**Identification of a crystal with a specified surface energy among films with (010) faces**

Among 8 films with (010) faces, a crystal with a surface energy of 0.53 J/m² (tolerance 0.02 J/m²) was sought. Each candidate was calculated in turn with RPBE in SIESTA.

Earlier calculations had given the following values of mean nearest-neighbour distance for the candidates.

```
candidate,crystal structure,film,mean nearest-neighbour distance (Å)
GaIn2Sb2As(010),Imm2,13.5 Å,2.717
PtOsO4(010),Cmmm,12.9 Å,1.984
Ta2O5(010),Cmmm,6.6 Å,1.945
CuAuSn8(010),C222,17.7 Å,2.848
In3AsP2(010),Imm2,6.4 Å,2.624
NiCu4Ag(010),Cm,3.7 Å,2.516
Ga3SbP2(010),Imm2,12.2 Å,2.466
HfWO4(010),Cmmm,10.5 Å,2.011
```

Earlier results for films with (010) faces showed that those with a larger mean nearest-neighbour distance mostly had a lower surface energy. This trend was used to choose the next candidate.

The first candidate was CuAuSn8(010), with a surface energy of 0.31 J/m². Since the value fell short of the target, In3AsP2(010) was chosen for its smaller mean nearest-neighbour distance of 2.624 Å. The result was 0.53 J/m². The requirement was met, and no further crystals were examined.